Finding the share of Mg replaced by Bi that gives MgO (rock salt) a chosen distance to the site's neighbours

For MgO (rock salt), the question is at which share of Mg replaced by Bi the distance to the site's neighbours reaches 2.35 Å, within 0.01 Å. Calculations with PET-OMat-S+D3(BJ) in UPET 0.3.1 answer it one run at a time. Only the following settings can be computed: 0, 3.7, 6.25 and 12.5 %.

A first calculation at 0 % yields 2.11 Å. The first run already used a setting at one end of the available range, and its result came out too low. That leaves only settings on one side to try, so the next run uses 6.25 %. It gives 2.35 Å. This is close enough to the target of 2.35 Å, so the search stops after two runs.